### Locating a crystal with a given lattice parameter a among crystals with the Heusler structure

Using PET-OMat-S in UPET 0.3.1, we calculate the lattice parameter a of 11 crystals with the Heusler structure one at a time until one comes to 6.2535 Å, within 0.0200 Å. The mean atomic mass is already known for every candidate and is listed below.

| candidate | mean atomic mass (u) |
|---|---|
| Ta2RuRe | 162 |
| Ti2RuMo | 73 |
| VMn2Al | 47 |
| ZnCu2Ge | 66 |
| In2NiAg | 99 |
| Ta2InMo | 143 |
| V2RuMo | 75 |
| Ti2VPt | 85 |
| LuMnRh2 | 109 |
| V2WMo | 95 |
| In2NiSn | 102 |

Earlier results for crystals with the Heusler structure show that those with a higher mean atomic mass mostly have a larger lattice parameter a. This guides the choice of the next candidate.

1. The first candidate is VMn2Al, with a lattice parameter a of 5.8155 Å.
2. That is too low, so next we take a crystal with a higher mean atomic mass: Ti2VPt, whose mean atomic mass is 85 u. It gives 6.2393 Å.

The search is therefore over: this crystal meets the requirement.